# Searching crystals that contain oxygen for a target bulk modulus

Which of 11 crystals that contain oxygen has a bulk modulus of 217.8 GPa, within 4.0 GPa? Candidates are calculated one at a time with PBEsol in VASP. Volumes per atom for each candidate, from earlier calculations:

```
candidate   structure  volume per atom (Å³)
CdFeO2         P4/mmm                 11.48
ZnGa4CdO8       F-43m                 10.98
SnSiO4       I4_1/amd                 10.70
MgHfZnSnO6         R3                 11.32
TiSiO4          I-4m2                 10.06
CdCoO2          P-4m2                 13.43
Sr2ZrHfO6        P4/m                 13.63
ZrSnPb2O6      P4/mmm                 13.89
MgVO3            Cmcm                 13.86
PbGeO3           C2/m                 13.77
Zn4SiGeO8        P3m1                 10.94
```

Previous data on crystals that contain oxygen link a larger volume per atom to a lower bulk modulus in most cases, and that steers which candidate comes next. For ZnGa4CdO8, the first candidate, the calculated bulk modulus is 178.1 GPa. With the value too low, TiSiO4 comes next for its smaller volume per atom of 10.06 Å³, and it gives 218.1 GPa. Found it. This crystal meets the tolerance after two runs.